Which pressure brings the lattice parameter a of GaBSbN (P3m1) to 3.2255 Å, within 0.0020 Å? r2SCAN+rVV10 calculations in VASP are made at several settings to find out. Runs are available only at 0, 1.5, 3 and 4.5 GPa.

The run at 0 GPa comes first and gives 3.2588 Å. It is known that pressure usually shortens the lattice parameters. The value so far being too high, 3 GPa was chosen next and gave 3.2257 Å. The value is close enough to the target, so no further run is needed. The search took two runs.